## Which of the crystals that contain hafnium has the wanted effective hole mass

I want to find which of 12 crystals that contain hafnium has an effective hole mass of 0.704 mₑ, within 0.020 mₑ. I calculate the effective hole mass one candidate at a time with rev-vdW-DF2 in VASP 6.6.1. Below is the band gap of each candidate, taken from earlier calculations.

| candidate | band gap (eV) |
|---|---|
| ZrHf4S10 (C2/m) | 0.845 |
| HfPtSi (half-Heusler) | 1.283 |
| Zr2HfS6 (P-31m) | 0.780 |
| HfSn2SeS5 (P3m1) | 0.582 |
| Hf3Se5S (R3) | 0.436 |
| Zr3Hf2Se3S7 (P3m1) | 0.371 |
| HfSn2SeS5 (Cm) | 0.438 |
| MgHf2GeO6 (R3) | 2.992 |
| ZrHfS4 (P3m1) | 0.875 |
| HfSnSeS3 (P3m1) | 0.432 |
| HfSnO3 (R-3) | 2.305 |
| HfSn4Se10 (P-3m1) | 0.351 |

Earlier results for crystals that contain hafnium show that those with a larger band gap mostly have a larger effective hole mass. I use this to guide the choice.

1. My first calculation is for ZrHfS4. The result is 0.760 mₑ.
2. Too high, so I move to a smaller band gap and pick ZrHf4S10 (0.845 eV). The result is 0.708 mₑ.

This is the crystal I was looking for.